This section searches 9 crystals of space group C2 for a crystal with a mean nearest-neighbour distance of 1.63 Å, allowing a deviation of 0.03 Å. Calculations with r2SCAN in VASP are carried out for one candidate after another.

Before the search, the mean atomic mass of all candidates is known. The values are given below.

| candidate | mean atomic mass (u) |
|---|---|
| Zr2Hf3Ti2Si5 | 80 |
| TaNb7C4N4 | 58 |
| MgCu2GeSe2S2 | 56 |
| Si3Sn3N8 | 39 |
| SiGeSe2S2 | 54 |
| YInSi2O7 | 34 |
| Ga3InHg2Se8 | 97 |
| SiO2 | 20 |
| Sc6TaNbO14 | 35 |

The choice is guided by earlier results for crystals of space group C2, in which a higher mean atomic mass was mostly accompanied by a larger mean nearest-neighbour distance.

1. Starting with Zr2Hf3Ti2Si5, the search obtains a mean nearest-neighbour distance of 2.72 Å.
2. The value exceeds the target. The next choice is SiO2, which has a lower mean atomic mass of 20 u, and the calculation gives 1.61 Å.

This is close enough to the target of 1.63 Å, and the search among the crystals ends here.